### Finding a crystal of a chosen ionisation energy among sheets that contain molybdenum

Sought: which of 8 sheets that contain molybdenum has an ionisation energy of 5.451 eV, within 0.100 eV. The ionisation energy is calculated with LDA in CP2K, one candidate at a time.

Earlier calculations give the following values of mean nearest-neighbour distance for the candidates.

| candidate | form | mean nearest-neighbour distance (Å) |
|---|---|---|
| MoSe2 | single layer | 2.509 |
| MoS2 | 3 layers | 2.386 |
| CdMoSeO6 | single layer | 1.813 |
| MoSeS | 2 layers | 2.429 |
| MoS3 | single layer | 2.184 |
| MoTe2 | 3 layers | 2.707 |
| MoTeSe | 2 layers | 2.583 |
| MoO3 | single layer | 1.768 |

The choice was guided by earlier results for sheets that contain molybdenum: where the mean nearest-neighbour distance is larger, the ionisation energy is mostly lower.

The first candidate is CdMoSeO6, with an ionisation energy of 8.706 eV. The result is too high, so a crystal with a larger mean nearest-neighbour distance is taken next: MoSe2, with 2.509 Å. It gives 5.396 eV. The target of 5.451 eV is met by this crystal. The search is complete after two runs.